The question here is which of 10 crystals that contain indium has an effective electron mass of 0.440 mₑ, within 0.010 mₑ. The effective electron mass was calculated with r2SCAN in VASP 6.6.1, for one candidate at a time. From earlier calculations, the minimum direct gap of each candidate is known. We list these values here.

```
candidate,structure,minimum direct gap (eV)
LuScAlInO6,R3,4.31
GaInF6,R-3,5.58
K2GaInS4,I-4,2.74
AlInSe3,Cm,1.41
YSc2InN4,Pmmm,1.14
In2Si2O7,Fd-3m,3.15
YIn4N5,I4/m,1.23
GaInCdTe4,P222,1.00
K3InCl6,Fm-3m,4.40
Al3GaInP5,R3m,1.74
```

In earlier results for crystals that contain indium, the minimum direct gap and the effective electron mass mostly rise together, so that a larger minimum direct gap goes with a larger effective electron mass. We use this to pick candidates.

A first calculation for AlInSe3 gives 0.144 mₑ. Too low a value calls for a larger minimum direct gap. The next candidate is LuScAlInO6, at 4.31 eV, and it gives 0.439 mₑ. This crystal is the one we were looking for, and the search ends here.